**Finding a target density of states near the Fermi level among crystals of space group Pnma**

The task: among 8 crystals of space group Pnma, find one with a density of states near the Fermi level of 0.48 states/eV per atom, within 0.02 states/eV per atom. Each candidate is calculated in turn with PBE in GPAW. From earlier calculations, we already have the mean nearest-neighbour distance for each candidate:

| candidate | mean nearest-neighbour distance (Å) |
|---|---|
| VAs | 2.44 |
| HfSi | 2.59 |
| FeB | 1.97 |
| CrP | 2.31 |
| MnP | 2.27 |
| ZrSi | 2.61 |
| MnB | 1.99 |
| PtGe | 2.51 |

For crystals of space group Pnma, earlier results help. When the mean nearest-neighbour distance is larger, the density of states near the Fermi level is mostly lower. The choice follows this trend.

We start with VAs. The result is 0.61 states/eV per atom. The value is above the target. Next is HfSi, with a larger mean nearest-neighbour distance of 2.59 Å. It gives 0.22 states/eV per atom. Next comes a linear estimate: a mean nearest-neighbour distance of about 2.49 Å. That points to PtGe, whose mean nearest-neighbour distance is 2.51 Å. It gives 0.26 states/eV per atom. The search ends here without a match. From the results so far and the rule behind the search, the wanted crystal should have a mean nearest-neighbour distance between 2.44 Å and 2.51 Å. None of the untried candidates falls in that range. The closest result came from VAs, at 0.61 states/eV per atom.